Adjustment of biaxial strain in the (11-20) plane to reach a set volume per atom for NaLiTaVO6 (R3)

The question was at which biaxial strain in the (11-20) plane the volume per atom of NaLiTaVO6 (R3) would be 10.69 Å³, with a tolerance of 0.03 Å³. It was answered by runs with PET-OMAD-S+D3(BJ) in UPET 0.3.1. The runs were restricted to the following settings: -2.4, -1.2, 0, +1.2 and +2.4 %.

The first run, at +1.2 %, gave 10.50 Å³. +2.4 % was tried next and gave 10.67 Å³. It had been chosen because the value was too low and because stretching a crystal usually gives it more volume. This was within the tolerance, and the search ended.